### In-plane stress of Co2NiIrAs2 (P-62m) as a function of biaxial strain in the (0001) plane

At what biaxial strain in the (0001) plane does the in-plane stress of Co2NiIrAs2 (P-62m) reach 1.7 GPa, within 0.2 GPa? Calculations with PBE in VASP 6.6.1 are used to answer this. Calculations are available only at -2, -1, +1 and +2 %.

At +1 %, the first run yields 1.1 GPa.

So far the value is too low. The next setting, +2 %, is chosen on the side indicated by the fact that more stretching needs more tensile stress, and it gives 1.7 GPa. This meets the target of 1.7 GPa within the tolerance, and no further runs are needed.